The task is to find the strain along [001] under uniaxial stress that gives ScIn2N3 (Cmc2_1) a uniaxial stress of 0.5 GPa within 0.1 GPa. Each run is a PBEsol calculation in SIESTA. Runs are restricted to the following settings: -1, -0.5, +0.5 and +1 %.

The first run is at −1 % and gives −1.0 GPa.

So far the value is too low. The next setting follows from the fact that more stretching needs more tensile stress, which points to +0.5 %. Its result is 0.5 GPa. The value is acceptably close to 0.5 GPa, so no further runs are needed.